Among 9 films with (11-20) faces, one with an ionisation energy of 5.502 eV within 0.080 eV is sought. PBEsol calculations in Quantum ESPRESSO 7.5, one candidate at a time.

Below are the band gaps of all candidates, as calculated earlier.

```
candidate        crystal structure    film  band gap (eV)
MgZn2P2(11-20)               P-3m1   9.8 Å           0.56
BaTaSbO6(11-20)               P312   5.4 Å           2.58
MgAlGaO4(11-20)                R3m   4.7 Å           2.82
CaZn2Sb2(11-20)              P-3m1   6.6 Å           0.39
ScAlN2(11-20)                 P3m1  10.0 Å           2.23
ZnGeN2(11-20)                  R3m   9.6 Å           0.34
AlInSbP(11-20)                P3m1   4.2 Å           1.70
AlGaAsN(11-20)                P3m1   5.4 Å           0.50
ZnHgSeS(11-20)                 R3m   4.1 Å           1.71
```

Among films with (11-20) faces, those with a larger band gap have mostly had a higher ionisation energy in earlier results, which guides the search. The first candidate, MgZn2P2(11-20), gives 4.603 eV. Since the target is undershot, the next candidate is AlInSbP(11-20), whose band gap is larger at 1.70 eV, and it returns 5.453 eV. This crystal is the one looked for, and the search ends here.